The task is to find, among 13 crystals that contain ruthenium, a crystal with a density of 8.9 g/cm³, within 0.3 g/cm³. Candidates are calculated one after another with MACE-MPA-0 in MACE 0.3.16. Each candidate's mean atomic mass is available beforehand and is shown in the table.

```
candidate   structure  mean atomic mass (u)
Al4NiPtRu2     P4/mmm                 70.48
TiTaNb2Ru4       Amm2                102.36
BaSrZrRuO6      F-43m                 51.32
Ti2RuOs       Heusler                 96.76
RuWCN            Pmm2                 77.73
PtRu9           P-6m2                110.47
Al2NiRu        P4/mmm                 53.43
Al3NiCuRu3       Amm2                 63.30
NbRu        NiAs type                 96.99
VRu3         P6_3/mmc                 88.54
AlCoCuRu         P4mm                 62.63
Al2NiCuRu        I4mm                 55.45
Ru2MoSi6       I4/mmm                 51.84
```

For crystals that contain ruthenium, earlier results indicate that a higher mean atomic mass mostly goes with a higher density, and the choice of candidates is guided by this.

We begin with Ti2RuOs, which gives 10.9 g/cm³.

This is too high, so a crystal with a lower mean atomic mass is chosen next: RuWCN, with a mean atomic mass of 77.73 u. It gives 13.1 g/cm³.

The result for RuWCN moved away from the target, against the rule of thumb, so the mean atomic mass is not all that counts. The search continues. Since the value lies above the target, BaSrZrRuO6 follows, with its lower mean atomic mass of 51.32 u. It yields 6.1 g/cm³.

A linear estimate from the last two results suggests a mean atomic mass of about 61.88 u. The closest remaining candidate is AlCoCuRu, at 62.63 u, which yields 8.3 g/cm³.

From the last two results, a linear estimate places the target near a mean atomic mass of 65.71 u. Al3NiCuRu3, with 63.30 u, is the nearest candidate left and gives 8.0 g/cm³.

This departs from the rule of thumb: Al3NiCuRu3 lies further from the target. The mean atomic mass is thus not the only factor, and the search proceeds. Since the value lies below the target, Al4NiPtRu2 follows, with its higher mean atomic mass of 70.48 u. It yields 8.7 g/cm³.

Since this is within the tolerance, this crystal is the one that was looked for.